## A search of crystals that contain gold for a specified mean nearest-neighbour distance

We screen 11 crystals that contain gold for a mean nearest-neighbour distance of 2.6836 Å, allowing 0.0300 Å, with sequential HSE06 calculations in VASP.

For every candidate, the mean atomic mass is already known and appears in the table below.

| candidate | mean atomic mass (u) |
|---|---|
| AuIrSe2 (R-3m) | 137 |
| GaAuTe2 (I-42d) | 130 |
| AlAuTe2 (I-42d) | 120 |
| Sr2AgAuO4 (C2/m) | 68 |
| InAuTe2 (I-42d) | 142 |
| Sr2CuAuO4 (C2/m) | 62 |
| ScAuSe2 (R-3m) | 100 |
| CdAu2SnS4 (I-42m) | 94 |
| Au3Rh (Cu3Au type) | 173 |
| AlGaAu2Se4 (I-4) | 101 |
| AuSn (CsCl type) | 158 |

Among crystals that contain gold, earlier results indicate that the mean atomic mass and the mean nearest-neighbour distance mostly rise together, with a higher mean atomic mass pointing to a larger mean nearest-neighbour distance. This guides the search.

AlGaAu2Se4 comes first, with a calculated mean nearest-neighbour distance of 2.4623 Å.

This is too low, so we turn to a crystal with a higher mean atomic mass: GaAuTe2, with a mean atomic mass of 130 u, gives 2.6688 Å.

This makes it the crystal sought, and the search stops here.